The strain along [100] under uniaxial stress is sought at which the uniaxial stress of Se3Cl2 (P2_1/c) reaches 0.45 GPa, within 0.05 GPa. This is answered by calculations with PET-MAD-S 1.6+D3(BJ) in UPET. Only the settings -2.4, -1.2, +1.2 and +2.4 % are available for runs.

First, -1.2 % is tried. It gives -0.29 GPa. The present value is too low. The side to search is set by a known relation: more stretching needs more tensile stress. Accordingly +2.4 % is used. It yields 0.46 GPa. With this, the tolerance is met after two runs. No further runs are made.